Which pressure gives Ge2SiN4 (Cc) a band gap of 3.27 eV, within 0.03 eV? Calculations with PBEsol in Quantum ESPRESSO settle this. The workflow accepts only 0, 4, 8 and 16 GPa as settings, so the answer has to come from this list.

We begin with 0 GPa, which gives 2.59 eV. We begin at the edge of the range and get a value that is too low. This leaves one direction open, so we continue with 8 GPa and obtain 2.96 eV. Fitting a straight line to the last two runs puts the target near 14.7 GPa. We take 16 GPa, the closest setting, which yields 3.28 eV. This meets the target of 3.27 eV within the tolerance, which ends the search after three runs.

The table below lists every run described above, in the order we made them.

```
pressure (GPa)  band gap (eV)
0                        2.59
8                        2.96
16                       3.28
```